### Finding the biaxial strain in the (001) plane that gives Te11Se (C2) the wanted density

I want to find the biaxial strain in the (001) plane at which Te11Se (C2) has a density of 6.556 g/cm³, to within 0.009 g/cm³. The runs use PBEsol in the unnamed plane-wave code. The calculations can be set up at -2, -1, 0, +1 and +2 %, and at no other settings.

Starting at 0 %, the calculation gives 6.528 g/cm³. The value so far is too low. Since stretching a crystal usually lowers its density, the next run moves to −1 %, which gives 6.561 g/cm³. This lies within the tolerance of the target, so the search ends here.